## Searching crystals that contain gallium for a chosen bulk modulus

In this example, the question is which of 8 crystals that contain gallium has a bulk modulus of 43.0 GPa, within 2.0 GPa. We calculate the bulk modulus for one candidate at a time, using PET-OMat-S in UPET. Before we start, let's look at the formation energy of each candidate, as found in earlier calculations.

\begin{tabular}{lrr}
\hline
candidate & structure & formation energy (eV/atom) \\
\hline
GaInSbN & Pm & 0.0840 \\
Sc2Zr4GaTe2 & Amm2 & -0.6309 \\
Al3GaIn2Sb2As4 & Cm & -0.2682 \\
GaInSb2 & P-4m2 & -0.1122 \\
GaIn2As3 & I-4m2 & -0.2501 \\
YScGaN3 & Cm & -1.1823 \\
AlGa2InSb4 & P3m1 & -0.1165 \\
Ga3In2As5 & C2 & -0.2834 \\
\hline
\end{tabular}

What do earlier results for crystals that contain gallium tell us? Mostly, a higher formation energy goes together with a lower bulk modulus, and we will let this guide the choice.

As a first try, GaInSbN gives 31.3 GPa.

This is too low, so a crystal with a lower formation energy is taken next: GaInSb2, with -0.1122 eV/atom. It gives 38.7 GPa.

Next, we draw a straight line through the last two results. It meets the target near a formation energy of -0.2262 eV/atom, so we take GaIn2As3, the closest remaining candidate at -0.2501 eV/atom, and get 51.5 GPa.

A straight line through the last two results puts the target at a formation energy of about -0.1585 eV/atom. Among the crystals left, AlGa2InSb4 comes nearest (-0.1165 eV/atom), and it gives 42.0 GPa.

This is the crystal we were looking for, so the search is finished.